### Finding the pressure that gives FeCoPt (Imm2) a chosen lattice parameter a

In this part I wanted to find out at which pressure the lattice parameter a of FeCoPt (Imm2) reaches 2.613 Å, within 0.001 Å. To answer this I ran calculations with PBEsol in VASP 6.6.1. Runs were possible only at 0, 2, 4 and 6 GPa, so I had to choose from these values.

I began with a run at 0 GPa, which gave 2.632 Å.

Because pressure usually shortens the lattice parameters, and my value was too high, I tried 4 GPa next and obtained 2.619 Å.

I drew a straight line through my last two results, which crosses the target near 5.8 GPa. The nearest setting available was 6 GPa, giving 2.613 Å.

That is close enough to the target of 2.613 Å, and the search ended after three runs.